## Biaxial strain in the (0001) plane required for a target minimum direct gap in La2Te2S (R-3m)

Which biaxial strain in the (0001) plane brings the minimum direct gap of La2Te2S (R-3m) to 1.357 eV, within 0.020 eV? r2SCAN+D3(BJ) calculations in VASP are made at several settings to find out. The available settings are limited to -3, -1.5, 0, +1.5 and +3 %.

At 0 %, the first result is 1.481 eV.

This is too high, and one run does not show which way to go. A second run at -1.5 % gives 1.361 eV.

This lies within the tolerance of the target, so the search ends.